**Finding the share of Ag replaced by Pt at which Ag2Au (C2/c) reaches a target lattice parameter a**

For Ag2Au (C2/c), the share of Ag replaced by Pt is varied until the lattice parameter a comes to 5.024 Å, within 0.006 Å. The calculations use r2SCAN in VASP 6.6.1. Calculations are limited to 0, 25, 50, 75 and 100 %.

At 100 %, the result is 4.911 Å. The value from the first run, taken at a range limit, is under the target. The search continues on the one open side with 75 %, which gives 4.934 Å. The last step went in the right direction but not far enough. The next run, at 50 %, goes further and gives 4.991 Å. A linear estimate from the last two runs puts the target near 36 %. The next run is at 25 %, the closest setting available, and gives 5.001 Å. The direction was right, but the step was too short. Continuing to 0 % gives 5.028 Å. This matches the target within tolerance. Five runs in total.

The runs are summarized below in the order in which they were performed.

```
share replaced (%)  a (Å)
100                 4.911
75                  4.934
50                  4.991
25                  5.001
0                   5.028
```